# Screening crystals of space group P4/mmm by volume per atom

Goal of this workflow: among 8 crystals of space group P4/mmm, find one whose volume per atom is within 0.7 Å³ of 14.6 Å³. The candidates are calculated one at a time in SIESTA at the WC level.

The table below lists the mean atomic mass of each candidate, which is already known.

| candidate | mean atomic mass (u) |
|---|---|
| Cs2ScCuBr6 | 85 |
| La2NiSiTe6 | 113 |
| Pb2SeS | 131 |
| BaHf2PbO6 | 80 |
| Ca2ZrSnO6 | 39 |
| Rb2AuSbI6 | 125 |
| InAuO | 109 |
| Pb2TeSe | 155 |

For crystals of space group P4/mmm, earlier calculations suggest that mean atomic mass and volume per atom tend to rise together. The choice of the next candidate follows this trend.

1. The first candidate is InAuO, and its volume per atom comes out at 17.3 Å³.
2. Too high, so we pick a candidate with a lower mean atomic mass. Cs2ScCuBr6 has 85 u and gives 30.3 Å³.
3. For Cs2ScCuBr6, the value went the wrong way despite the rule of thumb. The mean atomic mass does not tell the whole story. We need to come down, so we try Ca2ZrSnO6, whose mean atomic mass of 39 u is lower. The calculation gives 13.5 Å³.
4. The result is below the target. Next is BaHf2PbO6, whose mean atomic mass is higher at 80 u, and it comes out at 14.1 Å³.

That matches 14.6 Å³ within the tolerance, so this crystal is the one, found after four runs.